The task is to find the strain along [0001] under uniaxial stress that brings the mean nearest-neighbour distance of GaCuPCl (R3m) to 2.289 Å, within 0.001 Å. Calculations with PBEsol in SIESTA answer it. We restrict the search to 0, +1.5, +3 and +4.5 %, since the setup allows runs at these settings only.

The first run, at 0 %, gives 2.284 Å. The last run leaves the value too low. It is known that stretching a crystal usually moves its atoms apart. Accordingly, the next run takes +1.5 %, giving 2.289 Å. The value is close enough to 2.289 Å, so no further runs follow.